### Finding the pressure that gives LaRu3Si2 (P6/mmm) the wanted volume per atom

To find at which pressure the volume per atom of LaRu3Si2 (P6/mmm) comes to 16.206 Å³, within 0.050 Å³, we ran calculations with CHGNet 0.3.0 in the chgnet package. Runs are possible at 0, 4, 8 and 12 GPa and at no other setting.

We start at 12 GPa, which gives 15.926 Å³. So far the result is too low. It is known that pressure lowers the volume per atom, and this points to 4 GPa as the next setting. That run gives 16.521 Å³. Drawing a straight line through the last two results gives about 8.2 GPa for the target. The closest setting that can be run is 8 GPa. It gives 16.220 Å³. The value falls within the tolerance of the target, which completes the search in three runs.